Target: a mean nearest-neighbour distance of 1.86 Å within 0.03 Å, among 12 crystals of space group C2. Each candidate was calculated individually with MACE-MPA-0 using MACE 0.3.16.

The mean atomic mass of each candidate, known beforehand, is listed below.

```
candidate     mean atomic mass (u)
SiSe2                        62.01
ZrHf5O2                     126.96
GaAuGeTe2Se2                107.50
LuYSi2O7                     39.28
Zn2GeO3                      41.90
AlGa2As2P                    57.87
Nb2S5                        49.44
SiGe2PbO8                    42.38
NiAuSn6Bi2                  138.59
Li4TiCO6                     15.30
CaMn2Si4O12                  23.91
Al8Cu3Rh                     42.45
```

Earlier results for crystals of space group C2 show that those with a higher mean atomic mass mostly have a larger mean nearest-neighbour distance. This trend guided the choice of candidates.

The search starts with AlGa2As2P, which gives 2.42 Å. To lower the result, a candidate with a lower mean atomic mass was selected: Li4TiCO6, with 15.30 u. It gives 1.67 Å. From a straight line through the previous two results, the target corresponds to a mean atomic mass of about 26.08 u. CaMn2Si4O12, at 23.91 u, is nearest among those left. Its result is 1.71 Å. To raise the result, a candidate with a higher mean atomic mass was selected: LuYSi2O7, with 39.28 u. It gives 1.75 Å. The result is too low. The next candidate, Nb2S5, has a higher mean atomic mass (49.44 u) and gives 2.32 Å. A straight line through the last two points reaches the target at a mean atomic mass of about 41.24 u. Among the candidates not yet calculated, Zn2GeO3 (41.90 u) is closest and yields 1.94 Å. The search ended without a match. From the results obtained and the selection rule, the target crystal is expected to have a mean atomic mass between 39.28 u and 41.90 u, but none of the untried candidates falls in this interval. The closest value was obtained for Zn2GeO3, at 1.94 Å.